**The mean nearest-neighbour distance of crystals of space group Cm and the search for a target value**

Which of 10 crystals of space group Cm has a mean nearest-neighbour distance of 2.54 Å, within 0.03 Å? To find out, the mean nearest-neighbour distance is calculated with PET-MAD-S 1.6 in UPET for one candidate at a time.

The known values of the mean atomic mass for all candidates are collected in the table below.

```json
[
  {"candidate": "In6Sb5As", "mean atomic mass (u)": 114},
  {"candidate": "PtGe4Te3Se2", "mean atomic mass (u)": 103},
  {"candidate": "ZrHfCN", "mean atomic mass (u)": 74},
  {"candidate": "Y2GaIn3N6", "mean atomic mass (u)": 56},
  {"candidate": "SnPb5Se3S3", "mean atomic mass (u)": 124},
  {"candidate": "Ir3Te2Se4", "mean atomic mass (u)": 128},
  {"candidate": "Cd10TeSe8S", "mean atomic mass (u)": 96},
  {"candidate": "NbAsP", "mean atomic mass (u)": 66},
  {"candidate": "Sc2AlGaSiO8", "mean atomic mass (u)": 26},
  {"candidate": "Al8GaInSb10", "mean atomic mass (u)": 81}
]
```

Among crystals of space group Cm, a higher mean atomic mass mostly goes with a larger mean nearest-neighbour distance, as earlier results show. This tells us which candidates to try first.

For In6Sb5As, the first candidate, the calculation yields 2.77 Å.

Too high. Following the rule of thumb, we move to a lower mean atomic mass and calculate Cd10TeSe8S (96 u), which gives 2.64 Å.

From a straight line through the two latest results, the target should be near a mean atomic mass of 82 u. The nearest candidate left is Al8GaInSb10, at 81 u, with a result of 2.68 Å.

With Al8GaInSb10 the value moves away from the target, which shows that the mean atomic mass is not the only factor. We carry on with the search. Since the value is too high, we choose NbAsP, which has a lower mean atomic mass of 66 u. The calculation yields 2.53 Å.

This crystal therefore meets the target of 2.54 Å within the tolerance, and the search ends after four runs.